We want to find the biaxial strain in the plane normal to [111] at which MgO (rock salt) has a band gap of 5.90 eV, to within 0.02 eV, using r2SCAN calculations in the unnamed plane-wave code. Calculations are available only at the following settings: -2.5, -2.08, -1.67, -1.25, -0.83, -0.42 and 0 %.

We begin at 0 % and obtain 5.68 eV. The opening run was placed at the edge of the range of settings. Its result fell short of the target, which leaves only the settings on one side to explore. Moving to −0.83 % gives 5.80 eV. The last two runs, joined by a straight line, suggest about −1.52 %. We therefore try −1.67 %, the nearest available setting, which gives 5.91 eV. This is close enough to 5.90 eV to end the search, which took three runs in total.